**Finding the biaxial strain in the (0001) plane that gives AlGaIn2P4 (R3m) the wanted mean nearest-neighbour distance**

Calculations with GFN1-xTB in tblite were used to determine the biaxial strain in the (0001) plane for which AlGaIn2P4 (R3m) reaches a mean nearest-neighbour distance of 2.4577 Å, within 0.0010 Å. Calculations are available only at -1.6, -0.8, 0, +0.8 and +1.6 %, so the answer is limited to these settings.

A first calculation at 0 % yields 2.4694 Å. The value so far is too high, and since stretching a crystal usually moves its atoms apart, the next run moved to −0.8 %, which gave 2.4645 Å. The last two runs, joined by a straight line, suggest roughly −1.91 %, and the nearest setting we could use, −1.6 %, yields 2.4580 Å. The result falls within the tolerance, so no further runs are needed. In total the search took three runs.